At which biaxial strain in the (0001) plane does the band gap of GaBP2 (P3m1) come to 0.28 eV, within 0.02 eV? To answer this, LDA calculations are run in GPAW 26.7.0 at several settings. The set of settings for which runs can be carried out is fixed to 0, +1.2, +2.4 and +3.6 %.

The starting point is 0 %, and the result there is 0.16 eV. Because the first run was made at an extreme setting and came out too low, every remaining choice lies on one side of it. The workflow therefore moves to +2.4 %, and this run returns 0.41 eV.

The last two results define a straight line that reaches the target at about +1.2 %. Since the closest setting available is +1.2 %, the next run uses it and gives 0.29 eV. That is close enough to the target of 0.28 eV, and the search stops after three runs.